The biaxial strain in the (001) plane at which InAlSb2 (P-4m2) reaches a chosen maximum zone-centre phonon frequency without LO shift

At which biaxial strain in the (001) plane does the maximum zone-centre phonon frequency without LO shift of InAlSb2 (P-4m2) come to 299 cm⁻¹, within 1 cm⁻¹? This is determined here with PBE calculations carried out in VASP. The calculations are possible at the settings -2.25, -1.5, -0.75 and 0 % and at no others.

As a starting point, a run at −2.25 % yields 310 cm⁻¹.

With the first run at an extreme setting and its value too high, all remaining choices lay on one side. Of these, −0.75 % was taken next. Its result was 303 cm⁻¹.

Drawing a straight line through the last two runs places the target near +0.11 %. The closest setting that can be used is 0 %, and there the result is 299 cm⁻¹.

This result lies close enough to the target, so no further runs are needed.

All runs described in this section appear in the following table, listed in the sequence in which they were made.

```
strain (%)  max. phonon at Γ, no LO shift (cm⁻¹)
−2.25                                        310
−0.75                                        303
0                                            299
```